## A target entropy at 298 K among crystals of three elements

To find which of 12 crystals of three elements reaches an entropy at 298 K of 13.03 J/(K·mol of atoms) within 1.00 J/(K·mol of atoms), the candidates are calculated one by one with PBEsol in VASP 6.6.1. From earlier calculations, the volume per atom is available for every candidate. These values appear in the table that follows.

```
candidate     structure  volume per atom (Å³)
Li2InAg           F-43m                 17.03
Pd3PtAs8            R-3                 17.87
RbKTe      half-Heusler                 47.31
CdPtF6              R-3                 13.90
Y3InAg2           P-3m1                 23.83
Ca3SbN            Pm-3m                 22.27
NbV2B6             R-3m                  8.22
Y2AgAu          Heusler                 22.57
Li3ScPd4          Im-3m                 14.02
CaMg3S4           Pm-3m                 18.80
Li3BrO            Pm-3m                 12.21
Mg2SnS3           P-3m1                 19.63
```

Within crystals of three elements, earlier results show that the entropy at 298 K is mostly higher where the volume per atom is larger. This tendency guides the selection. The first candidate is Ca3SbN, with an entropy at 298 K of 30.23 J/(K·mol of atoms). Next comes NbV2B6, chosen for its smaller volume per atom of 8.22 Å³ because the last result was too high, and it yields 11.58 J/(K·mol of atoms). Drawing a straight line through the last two results places the target near a volume per atom of 9.31 Å³. The closest remaining candidate is Li3BrO, with 12.21 Å³, which yields 22.07 J/(K·mol of atoms). Taken together, the three runs narrow the expected volume per atom of the wanted crystal to the range between 8.22 Å³ and 12.21 Å³, with 13.03 J/(K·mol of atoms) as the aim. None of the candidates not yet tried lies in that range, so the search stops here. The closest value obtained was 11.58 J/(K·mol of atoms), for NbV2B6.